# Tuning the density of CdSe (rock salt) by strain along [111] under uniaxial stress

For CdSe (rock salt), the strain along [111] under uniaxial stress is varied until the density is 6.62 g/cm³ within 0.01 g/cm³. All runs use PBE in VASP. Runs are possible only at the following settings: 0, +1.2, +2.4 and +3.6 %.

The first run, at 0 %, gives 6.71 g/cm³. So far the result is too high, and because stretching a crystal usually lowers its density, the search moves to +2.4 %: 6.65 g/cm³. Taking the last two runs as a straight line, the target falls at about +3.6 %. The closest setting available, +3.6 %, yields 6.62 g/cm³. This is within the tolerance. The search is complete after three runs.